**Searching crystals of space group Cm for a wanted bulk modulus**

Goal: find a crystal among 10 crystals of space group Cm with a bulk modulus of 36 GPa ± 7 GPa. Each candidate gets its own PET-OMat-S run in UPET. For each candidate, the volume per atom from earlier calculations is as follows.

\begin{tabular}{lr}
\hline
candidate & volume per atom (Å³) \\
\hline
GaIn5Sb5As & 34.21 \\
SiGe3 & 22.89 \\
Al3GaB2As4P2 & 19.12 \\
AlGa2In2As5 & 25.94 \\
Ni3Sn2Bi2 & 19.75 \\
GaIn7Sb7N & 32.43 \\
Al6As5P & 23.07 \\
Si3Ge2SnN8 & 9.86 \\
In4AsP3 & 27.22 \\
ZrNb2MoN4 & 11.19 \\
\hline
\end{tabular}

Guide for the choice: in earlier results for crystals of space group Cm, those with a larger volume per atom mostly have a lower bulk modulus.

1. I started with ZrNb2MoN4, which gives a bulk modulus of 276 GPa.
2. Too high. Going to a larger volume per atom, I picked GaIn5Sb5As (34.21 Å³), which gives 39 GPa.

So GaIn5Sb5As it is, with 39 GPa, close enough to 36 GPa. That took two runs.